Effective hole mass of K2BrCl (P4/mmm) as a function of pressure

This section describes a search for the pressure that brings the effective hole mass of K2BrCl (P4/mmm) to 1.256 mₑ, within a tolerance of 0.020 mₑ. All runs used PBE in VASP 6.6.1. Only the settings 0, 1.5, 3 and 4.5 GPa are accessible in these calculations.

A first run at 0 GPa gives 1.528 mₑ.

Because the first run was made at an extreme setting and its value came out too high, the search can move in one direction only. With 3 GPa, the result is 1.259 mₑ.

This value is close enough to the target of 1.256 mₑ, and no further runs are needed.